# The mean nearest-neighbour distance of crystals that contain nickel: a screening for a specified value

The question is which of 8 crystals that contain nickel has a mean nearest-neighbour distance of 2.272 Å, within 0.010 Å. The mean nearest-neighbour distance is calculated for one candidate at a time with PBE in Quantum ESPRESSO.

Values of mean atomic mass, already available for each candidate, are as follows.

```
candidate   structure  mean atomic mass (u)
MnFe2Co2Ni     P4/mmm                  57.2
NiCu6            C2/m                  62.9
BaNi2As2       I4/mmm                  80.9
FeCo2Ni          R-3m                  58.1
Ni3N           P6_322                  47.5
TiAl2CoNi2       P3m1                  46.4
FeNiSn2        P6/mmm                  88.0
CoNiSi2        Pmc2_1                  43.4
```

The choice of the next candidate is guided by earlier results for crystals that contain nickel, in which a higher mean atomic mass is mostly accompanied by a larger mean nearest-neighbour distance.

The search starts with MnFe2Co2Ni, for which the calculation gives 2.459 Å.

Since the value exceeds the target, the next candidate should have a lower mean atomic mass. The calculation for CoNiSi2, whose mean atomic mass is 43.4 u, gives 2.277 Å.

This satisfies the tolerance, so the crystal is the one sought. The search required two runs in total.